### Matching a required maximum zone-centre phonon frequency without LO shift within a set of crystals that contain sulfur

Among 14 crystals that contain sulfur, a crystal with a maximum zone-centre phonon frequency without LO shift of 240 cm⁻¹, within 10 cm⁻¹, was sought. Candidates were calculated one after another using PET-OMat-S in UPET.

Values of volume per atom for each candidate, taken from earlier calculations, were as follows.

```
candidate            volume per atom (Å³)
Pb4Te2SeS (C2/m)                     31.9
ZnSbS (Pnma)                         26.2
Sr2InPS6 (Pmm2)                      24.7
Sc2BeP2S (P-6m2)                     21.3
ZnCuTeS (R3m)                        22.5
V2CuAuS4 (P-6m2)                     16.6
Mg3Zn5SeS7 (P3m1)                    21.7
Zn4HgSnS6 (P-3m1)                    18.9
MgS (zinc blende)                    23.1
Cd2Hg2Te2SeS (Pmm2)                  32.4
Hg2SeS (Cm)                          28.9
Zn3Cd5Se7S (R3m)                     27.0
Ge2SeS (Pmm2)                        22.5
In8Te6SeS (Cmm2)                     32.5
```

For crystals that contain sulfur, earlier results indicated that maximum zone-centre phonon frequency without LO shift mostly fell as volume per atom rose, with a larger volume per atom giving a lower maximum zone-centre phonon frequency without LO shift. Candidates were chosen accordingly. Starting with ZnSbS, the result was 290 cm⁻¹. To bring the value down toward the target, Zn3Cd5Se7S was taken next for its larger volume per atom of 27.0 Å³. The result was 269 cm⁻¹. The result was above the target, so the next candidate had a larger volume per atom. This was Hg2SeS (28.9 Å³), which gave 237 cm⁻¹. This crystal met the tolerance, and the search ended with it. In total, three runs were made.